### Finding the share of S replaced by Se at which Na2S (antifluorite) reaches a target volume per atom

For Na2S (antifluorite), the aim is to find the share of S replaced by Se at which the volume per atom comes to 25.271 Å³, within 0.200 Å³, using PET-OMAD-S calculations in UPET. Only the settings 0, 25, 50, 75 and 100 % were available for the runs.

First, 25 % is tried, giving 23.699 Å³. One run does not reveal in which direction a higher value lies, so a second run is made at 0 %. The result is 22.962 Å³. According to a linear estimate from the last two runs, the target lies near 78 %. The closest available setting, 75 %, gives 25.233 Å³. Here the tolerance is met, and the search stops after three runs in total.